Matching a required volume per atom within crystals that contain mercury

The volume per atom of 13 crystals that contain mercury is calculated one candidate at a time, with PBE+U in VASP, until one reaches 14.8 Å³ within 0.6 Å³. The mean atomic mass of each candidate is already known:

```
candidate,structure,mean atomic mass (u)
Eu4Au9Hg13,P-6m2,192
EuAgHg,Pnma,153
Eu13Mn4Hg7,R3m,150
LiFeHgF6,P-31c,42
Fe5HgO8,I-4m2,43
Mn2HgF6,P4_2/mnm,47
Mn4GaHgO7,P6_3/mmc,46
Fe2HgN2O8,Fddd,36
Gd5Cu2Hg,I4/mcm,139
Ba2Ni7Hg3O14,C2/m,58
Li2FeHgF7,Imma,37
V4HgO10,C2/m,38
Cr2Hg2OF6,I4_1/amd,58
```

Among crystals that contain mercury, those with a higher mean atomic mass have mostly had a larger volume per atom in earlier results, and the search uses this.

For Li2FeHgF7, the first candidate, the volume per atom is 12.8 Å³.

The value falls short of the target, so the next candidate has a higher mean atomic mass. Mn2HgF6, at 47 u, gives 14.9 Å³.

This meets the target within the tolerance, so the search ends here with this crystal.